Search for the share of Cd replaced by Zn that sets the density of CdP2 (I4_122)

We determine, with PET-OMAD-S calculations in UPET 0.3.1, the share of Cd replaced by Zn that brings the density of CdP2 (I4_122) to 4.316 g/cm³ within 0.030 g/cm³. The available settings are limited to 0, 25, 50, 75 and 100 %.

The first run, at 0 %, gives 4.432 g/cm³.

With the extreme setting already giving too high a value, only settings in one direction are left to test. Next is 50 %, with a result of 4.215 g/cm³.

From a linear estimate through the last two points, the target lies at about 27 %. The run at the nearest available setting, 25 %, gives 4.330 g/cm³.

The result lies within the tolerance, so the search stops here.

Each run described above appears in the table below, in the order in which it was made.

| share replaced (%) | density (g/cm³) |
|---|---|
| 0 | 4.432 |
| 50 | 4.215 |
| 25 | 4.330 |